## Search over biaxial strain in the (001) plane for a given strain normal to the plane of LuNi4Sn (F-43m)

The runs below seek the biaxial strain in the (001) plane at which LuNi4Sn (F-43m) has a strain normal to the plane of 0.7 %, within 0.1 %. All of them were carried out with MACE-MPA-0 in MACE. Calculations in this data set can be run only at -1, -0.5, +0.5 and +1 %, and no intermediate settings are available.

A first calculation at +1 % returns −1.3 %.

The result up to here was too low. Given that a crystal that is stretched in a plane usually gets thinner across it, the appropriate next setting was +0.5 %, and it gave −0.7 %.

A straight line through the last two runs reaches the target at about −0.67 %. The nearest available setting is −0.5 %, and the run there gives 0.7 %.

With 0.7 % at −0.5 %, the target is met, after three runs in total.

For reference, the following table gives each of these runs in the sequence in which they were performed.

| strain (%) | normal strain (%) |
|---|---|
| 1 | −1.3 |
| 0.5 | −0.7 |
| −0.5 | 0.7 |